The question is which of 11 crystals of 5 elements has a Young's modulus of 83 GPa, within 4 GPa. The Young's modulus is calculated one candidate at a time with SevenNet-l3i5 in SevenNet.

The candidates and their formation energies, known from earlier calculations, are shown in the table below.

```
candidate       structure  formation energy (eV/atom)
Ba5SrGaBiO2          Pmm2                      −1.382
Ce4Fe2IrRuSi4       I-42m                      −0.706
Zn2Hg2TeSe2S         P3m1                      −0.373
Zn3AlGa2In3O12         Cm                      −1.775
Mg4SiGe2SnO12          P1                      −2.082
HfVNiPt5Si8            Pm                      −0.622
V4Co2Ni2Si3Ge        Fmm2                      −0.376
Ni4SbAsP2S4            P1                      −0.344
K4TaBiSb2O12       I4/mmm                      −1.686
HfTiInCuO6             R3                      −2.311
VNi2Pd3Si2Ge           Pm                      −0.511
```

Earlier results for crystals of 5 elements show that those with a higher formation energy mostly have a lower Young's modulus. This trend guides the choice of candidates.

The search begins with Zn2Hg2TeSe2S, which gives a Young's modulus of 39 GPa.

The result falls short of the target. So we choose Ce4Fe2IrRuSi4, whose formation energy is lower at −0.706 eV/atom. Its result is 84 GPa.

The tolerance is met by this crystal. The search took two runs in total.